Searching cadmium-doped crystals for a given change in volume per atom

The task is to find, among 9 cadmium-doped crystals, a crystal whose change in volume per atom is 3.7 % to within 0.2 %. I run r2SCAN calculations in the unnamed code for one candidate after another.

The following table lists the distance to the site's neighbours for every candidate, as known from earlier calculations.

| candidate | crystal structure | defect | mean distance to neighbours (Å) |
|---|---|---|---|
| ZnH4SeN2 | P2_1 | Cd-doped, cell of 32 atoms | 2.33 |
| GaIn3Te4 | P-1 | Cd-doped, cell of 32 atoms | 3.06 |
| GaBO3 | R-3c | Cd-doped, cell of 40 atoms | 2.02 |
| NbAlO4 | C2/m | Cd-doped, cell of 36 atoms | 2.16 |
| AlGa2In2Sb5 | R3m | Cd-doped, cell of 40 atoms | 2.78 |
| In7Sb3As4 | C2 | Cd-doped, cell of 28 atoms | 2.69 |
| Zn2Sn2SbAs3 | C2 | Cd-doped, cell of 32 atoms | 2.66 |
| Ag5HgSn2 | Pm | Cd-doped, cell of 32 atoms | 2.99 |
| Al3GaO6 | Cm | Cd-doped, cell of 40 atoms | 2.06 |

I choose the next candidate using a trend from earlier results: in cadmium-doped crystals, a larger distance to the site's neighbours mostly comes with a smaller change in volume per atom. I begin the search with Cd-doped Zn2Sn2SbAs3 and obtain a change in volume per atom of 1.4 %. Too low, so the next candidate should have a smaller distance to the site's neighbours. I pick Cd-doped NbAlO4, with 2.16 Å, which gives 4.0 %. A straight line through the last two results puts the target at a distance to the site's neighbours of about 2.22 Å. Of the crystals left, Cd-doped ZnH4SeN2 comes nearest, with 2.33 Å, and it gives 3.8 %. That matches the target of 3.7 %, and I stop after three runs.